# Finding the share of Al replaced by Sc at which AlN (zinc blende) reaches a target volume per atom

In this protocol the share of Al replaced by Sc is varied until the volume per atom of AlN (zinc blende), calculated with r2SCAN in the unnamed code, matches 14.535 Å³ within 0.200 Å³. Runs are available at 0, 25, 50, 75 and 100 % and at no other setting.

At 25 %, the starting point of the search, the result is 11.383 Å³. Because the value is too low and the direction of the change is not yet known, a second calculation is carried out at 0 %, giving 10.431 Å³. The previous step led in the wrong direction. We therefore continue at 75 %, on the opposite side, where the result is 13.381 Å³. Since the previous step was in the right direction but too short, we proceed to 100 %, where the result is 14.455 Å³. Since this falls inside the tolerance, the search ends, after four runs in total.